**Matching a wanted band gap within crystals of 5 elements**

Candidates come from a set of 14 crystals of 5 elements, and LDA calculations in VASP give the band gap of each in turn until one reaches 0.7 eV, within 0.1 eV.

From earlier calculations, the formation energy of every candidate is already known:

```
candidate	structure	formation energy (eV/atom)
Cs2Hg2Sb2SeS5	Cm	-0.597
ZrHfTi2Si2Ge2	Pm	-0.824
RbZnCO3F	P-6m2	-1.893
Zn8Cd2Te5Se4S	Pm	-0.488
Sc3AlGaIn3N8	Cm	-1.053
LaY2ScSi4O14	C2	-3.573
Ca2ZrTiS2O4	I4mm	-3.071
LuScTiGeO6	R3	-3.275
BaSrHfTiO6	Pmm2	-3.665
CsRbIn2BrCl5	Imm2	-1.566
SrLiZrNbO6	F-43m	-3.156
CsHgSbSe2S	Cmc2_1	-0.558
NbCr2Al2MoC2	P3m1	-0.278
MgAl3GaCdO8	R3m	-2.895
```

The search draws on earlier results for crystals of 5 elements, which show that a higher formation energy mostly comes with a smaller band gap.

The first candidate is MgAl3GaCdO8, with a band gap of 3.3 eV.

The result lies above the target. We move to a higher formation energy and take NbCr2Al2MoC2 (-0.278 eV/atom), which yields 0.0 eV.

Joining the last two results by a straight line gives a formation energy of roughly -0.833 eV/atom. We take ZrHfTi2Si2Ge2 (-0.824 eV/atom), the nearest candidate left, and obtain 0.0 eV.

To bring the result up toward the target, we choose a lower formation energy: CsRbIn2BrCl5 with -1.566 eV/atom, giving 0.7 eV.

This meets the target of 0.7 eV, and the search stops after four runs.